For Cu3Sn5O8 (P4mm), we look for the biaxial strain in the (001) plane that brings the volume per atom to 16.16 Å³, within 0.02 Å³. Each run uses rev-vdW-DF2 in VASP. We can only run calculations at -2.25, -1.5, -0.75 and 0 %, so those are the settings we have to work with.

Our first try is at 0 %, and it comes out at 16.52 Å³. Right now we are too high. Here the physics helps: stretching a crystal usually gives it more volume. That points us to -1.5 %, which gives 16.27 Å³. If we draw a straight line through the last two points, it reaches the target near -2.16 %. We run the closest available setting, -2.25 %, and get 16.15 Å³. Close enough: the result sits within the tolerance, so the search ends here.

The table below lists every run from above, in the order we ran them.

```
strain (%)  volume per atom (Å³)
0                          16.52
-1.5                       16.27
-2.25                      16.15
```